**Search among germanium-doped crystals that contain oxygen for a target gap between filled and empty levels**

The question is which of 8 germanium-doped crystals that contain oxygen has a gap between filled and empty levels of 5.16 eV, within 0.20 eV. The gap between filled and empty levels is calculated for one candidate at a time with PBE in VASP. The distance to the site's neighbours of each candidate, known from earlier calculations, is listed in the table below.

| candidate | crystal structure | defect | mean distance to neighbours (Å) |
|---|---|---|---|
| Al2SiO5 | Pnma | Ge-doped, cell of 32 atoms | 1.755 |
| MgSiO3 | Imm2 | Ge-doped, cell of 30 atoms | 1.903 |
| AlBi3O6 | R3 | Ge-doped, cell of 30 atoms | 2.333 |
| SiO2 | I-42d | Ge-doped, cell of 24 atoms | 1.748 |
| AlCuO2 | R-3m | Ge-doped, cell of 28 atoms | 1.958 |
| CaMn2O4 | Fddd | Ge-doped, cell of 28 atoms | 1.923 |
| CaAs2O6 | P-31m | Ge-doped, cell of 27 atoms | 1.918 |
| GaInO3 | P6_3/mmc | Ge-doped, cell of 30 atoms | 1.900 |

Among germanium-doped crystals that contain oxygen, a larger distance to the site's neighbours has mostly been found together with a smaller gap between filled and empty levels in earlier results. The choice of the next candidate was guided by this.

First, Ge-doped AlBi3O6 is tried, giving 0.42 eV. The result is below the target. Ge-doped CaMn2O4, whose distance to the site's neighbours is smaller (1.923 Å), is calculated next, and 0.49 eV is obtained. With the result below the target, Ge-doped SiO2 is calculated next, as its distance to the site's neighbours of 1.748 Å is smaller. This yields 5.25 eV. The target of 5.16 eV is met within the tolerance, so this crystal is the one that was looked for.